The question addressed here is which biaxial strain in the (10-10) plane brings the volume per atom of GaBSbP (P3m1) to 18.81 Å³, to within 0.05 Å³, and it is answered by a series of LDA calculations with CP2K 2026.2. Within the present set of calculations, the setting can take only the values -1.6, -0.8, 0, +0.8 and +1.6 %, and values in between are not accessible.

Starting at +1.6 %, we obtain 19.07 Å³. As the current result is too high and stretching a crystal usually gives it more volume, the search continues on the side this indicates, with +0.8 %. That run gives 18.82 Å³. The target of 18.81 Å³ is thus met within the tolerance, which concludes the search.